There are 12 crystals that contain oxygen to choose from, and the aim is a Debye temperature of 397.2 K, within 10.0 K. Each candidate's Debye temperature is computed separately at the MACE-MPA-0 level in MACE 0.3.16. Earlier calculations give the volume per atom of each candidate, as listed in the table below.

| candidate | structure | volume per atom (Å³) |
|---|---|---|
| LaTaPb2O6 | C2/m | 15.837 |
| LiRhO2 | R-3m | 9.784 |
| CaMg2WO6 | P2_1/c | 12.000 |
| Al3Ga4InO12 | R3 | 9.872 |
| MnCd2SiO6 | Fm-3m | 10.204 |
| Zn4CdO5 | Imm2 | 13.206 |
| LaGdSeO2 | P3m1 | 19.606 |
| Cu2PdPtO4 | P2/m | 11.458 |
| TiGe2O6 | C2 | 16.334 |
| LiTiO2 | R-3m | 9.376 |
| AlGa2Au3O6 | C2/m | 12.250 |
| ScInCdO4 | Imma | 13.949 |

In earlier results for crystals that contain oxygen, the volumes per atom and Debye temperatures have mostly moved in opposite directions, a larger volume per atom usually meaning a lower Debye temperature. The selection follows this pattern. We begin with LaGdSeO2, which gives 330.6 K. Being too low, the result points towards a smaller volume per atom. The choice falls on TiGe2O6 (16.334 Å³), which gives 318.4 K. The calculation for TiGe2O6 runs counter to the rule of thumb and takes the result further from the target. Clearly, the volume per atom is not the whole story, and the search continues. To raise the result, a candidate with a smaller volume per atom is needed, and ScInCdO4 (13.949 Å³) is calculated next, giving 396.9 K. This crystal therefore meets the requirement, and the search is complete.